The task: find the share of N replaced by C that gives BN (wurtzite) a distance to the site's neighbours of 1.576 Å, within 0.001 Å. We calculate with PBEsol in VASP. Only a fixed set of settings is available: 0, 4.17, 6.25 and 12.5 %.

At 6.25 % the calculation gives 1.579 Å.
The value is too high. One run does not show which way to go, so we try 12.5 %. It gives 1.591 Å.
The linear estimate from the last two runs is about 4.7 %. The nearest setting we can use is 4.17 %. The result is 1.577 Å.
We are within the tolerance now, and the search stops after three runs.